# A screen of crystals of space group P-6m2 by volume per atom

Which of 11 crystals of space group P-6m2 had a volume per atom of 16.59 Å³, within 0.60 Å³? The volume per atom was calculated for one candidate at a time with PBE in the unnamed plane-wave code.

Before the search, the mean atomic mass was on hand for all candidates:

| candidate | mean atomic mass (u) |
|---|---|
| YPtS2 | 87.0 |
| Ca2PbB | 74.5 |
| MgH6 | 4.3 |
| Be3Te4 | 76.8 |
| Mn2RuN3 | 42.2 |
| LiBe4 | 8.6 |
| Cu3O2 | 44.5 |
| HfN | 96.2 |
| Cd | 112.4 |
| Cu5Sn | 72.7 |
| Se | 79.0 |

Among crystals of space group P-6m2, a higher mean atomic mass had mostly gone together with a larger volume per atom in earlier results. The search made use of this.

First came LiBe4, and its volume per atom turned out to be 14.41 Å³.

That was too low, so the next candidate had a higher mean atomic mass: Cu3O2, with 44.5 u. It gave 16.50 Å³.

This was the crystal in question, since its value lay within the tolerance of the target.